Search over share of P replaced by As for AlP (zinc blende). Goal: mean nearest-neighbour distance = 2.439 Å within 0.005 Å. Runs: PBE, GPAW 26.7.0. Runs are available only at 0, 25, 50, 75 and 100 %.

The first calculation, at 0 %, gives 2.387 Å. Result of the first run is below the target. That run already sat at the limit of the range, so the search can only move one way. 50 % gives 2.420 Å. From a linear fit to the last two runs, target near 79 %. Closest setting 75 % gives 2.436 Å. This is within the tolerance around the target of 2.439 Å, so the search ends here after three runs.